**Setting the volume per atom of SiGe (R-3m) by adjustment of the biaxial strain in the (10-10) plane**

To find the biaxial strain in the (10-10) plane that brings the volume per atom of SiGe (R-3m) to 22.99 Å³ within 0.05 Å³, a series of PET-OMat-S calculations was run in UPET. Calculations are, however, available only at 0, +1, +2 and +3 %, so the answer must be drawn from these settings alone.

The calculation at +2 % returns 22.63 Å³. It is known that stretching a crystal usually gives it more volume. As the result obtained so far is too low, the search moves accordingly to +3 %, where the value is 22.98 Å³. This falls within the tolerance, and the search concludes after two runs.